## Pressure and the band gap of Al2Ga2InSb5 (Imm2)

The task is to find the pressure at which the band gap of Al2Ga2InSb5 (Imm2) reaches 0.505 eV, within 0.030 eV. SCAN calculations in VASP provide the answer. These calculations use structures previously relaxed with PBEsol. We can run calculations only at 0, 2, 4 and 6 GPa.

Starting at 2 GPa, the result is 0.579 eV. That lies above the target. One run cannot show which way to move, so the next run goes to 0 GPa and gives 0.425 eV. This search ends without a qualifying setting. The neighbouring settings 0 GPa and 2 GPa bracket the target of 0.505 eV, and neither falls within the tolerance. The closest result belongs to 2 GPa, at 0.579 eV. Linear interpolation between the two results gives about 1.0 GPa for the target.